## Finding the pressure that gives HfB2 (P6/mmm) a wanted elastic constant C13

At which pressure does the elastic constant C13 of HfB2 (P6/mmm) reach 132.13 GPa, within 1.00 GPa? We answer this with PBEsol calculations in Quantum ESPRESSO 7.5. Keep in mind that runs can be done at 0, 2.5, 5 and 10 GPa and nowhere in between.

Start with 2.5 GPa: the result is 138.94 GPa. That is too high, and one run does not show which way to go, so we try 10 GPa. It gives 161.35 GPa. From the last two runs, a linear estimate puts the target at about 0.2 GPa. At 0 GPa, the nearest available setting, the result is 131.48 GPa. This is within the tolerance, so the search stops here.